For TaN (WC type), we vary the thickness of a film with (11-20) faces and calculate the work function with PBEsol in Quantum ESPRESSO 7.5 until it meets 4.493 eV, within 0.010 eV. For this question, the workflow performs runs at 4.4, 5.9, 7.3 and 8.8 Å and at no intermediate setting.

At 8.8 Å, the first calculation yields 4.518 eV.

An extreme setting gives the first value, and that value is too high. The search therefore continues on the one remaining side with 5.9 Å, which returns 4.442 eV.

Between 5.9 Å and 8.8 Å the result crosses the target, so we run at 7.3 Å and get 4.490 eV.

With the result inside the tolerance around the target of 4.493 eV, the search finishes after three runs.